To find a crystal among 9 crystals of three elements whose minimum direct gap is 0.760 eV, within 0.020 eV, we run PBE+D4 calculations in CP2K 2026.2 for one candidate at a time. These calculations start from structures previously relaxed with PBEsol.

The candidates and their known mean atomic mass are these:

```json
[
  {"candidate": "Sr4Sb2O", "structure": "I4/mmm", "mean atomic mass (u)": 87.14},
  {"candidate": "AlIn3P4", "structure": "R3m", "mean atomic mass (u)": 61.92},
  {"candidate": "BiSbSe3", "structure": "Cc", "mean atomic mass (u)": 113.53},
  {"candidate": "ZnGa2Te4", "structure": "I-4", "mean atomic mass (u)": 102.18},
  {"candidate": "Al2Ga3P5", "structure": "R3m", "mean atomic mass (u)": 41.80},
  {"candidate": "AlCuTe2", "structure": "I-42d", "mean atomic mass (u)": 86.43},
  {"candidate": "ZnCdTe2", "structure": "R3m", "mean atomic mass (u)": 108.25},
  {"candidate": "ZnSiO3", "structure": "Cm", "mean atomic mass (u)": 28.29},
  {"candidate": "NaCuCl2", "structure": "Amm2", "mean atomic mass (u)": 39.36}
]
```

In earlier results for crystals of three elements, the mean atomic mass and the minimum direct gap mostly move in opposite directions, those with a higher mean atomic mass having a smaller minimum direct gap. We follow this trend in choosing.

We begin with Al2Ga3P5, which gives 1.863 eV. Since the result is too high, we move to BiSbSe3, whose mean atomic mass of 113.53 u is higher. Its result is 0.661 eV. From a linear estimate based on the last two candidates, a mean atomic mass of about 107.62 u should meet the target. The nearest remaining crystal is ZnCdTe2, with 108.25 u, and its result is 0.773 eV. This crystal is the one we were looking for, found after three runs.